We set out to find which of 16 point defects in crystals that contain arsenic has a maximum gap near the Fermi level of 0.452 eV, within 0.050 eV, calculating the maximum gap near the Fermi level with r2SCAN in GPAW 26.7.0 for one candidate at a time.

The change in volume per atom of each candidate is known from earlier calculations and is listed in the table below.

| candidate | crystal structure | defect | change in volume (%) |
|---|---|---|---|
| B3Sb2As | P3m1 | 12.5% C | -7.0 |
| AlGa2As3 | Cmc2_1 | Te-doped, cell of 24 atoms | 3.1 |
| AlGaSbAs | Pm | 12.5% Ge | 0.6 |
| PtAs2 | Pa-3 | Co-doped, cell of 24 atoms | -1.7 |
| Li2Mg2BiAs | P-4m2 | 25% Sn | -0.6 |
| Al2Ga3As5 | R3m | Ge-doped, cell of 30 atoms | 1.0 |
| ZnSnAs2 | I-42d | 25% S | -1.5 |
| GaAlAs2 | Cm | Se-doped, cell of 32 atoms | 0.9 |
| K2AgAs | Cmcm | 25% Sn | 4.9 |
| InAs | I-4m2 | 25% Cd, −3% biaxial strain in the (001) plane | 0.5 |
| B3AsP2 | Pmm2 | Ge-doped, cell of 24 atoms | 4.8 |
| Al3Ga2As5 | R3m | Sn-doped, cell of 30 atoms | 2.4 |
| Ga3InAs4 | P-43m | 25% Si | -0.7 |
| Al6SbAs4P | C222 | 6.25% Te | 0.8 |
| Al2GaAs3 | P3m1 | Hg-doped, cell of 24 atoms | 1.6 |
| AlAs | zinc blende | 12.5% Sn | 3.2 |

Within point defects in crystals that contain arsenic, earlier results show the change in volume per atom and the maximum gap near the Fermi level rising together for the most part, with a larger change in volume per atom mostly meaning a larger maximum gap near the Fermi level, and this informed the order of the search. A first calculation, for Li2Mg2BiAs with 25% Sn, yielded a maximum gap near the Fermi level of 0.567 eV. That was higher than wanted, so the search continued with Co-doped PtAs2, which has a smaller change in volume per atom at -1.7 %. Its result was 0.429 eV. This is the crystal that was sought, so the search ended here after two runs.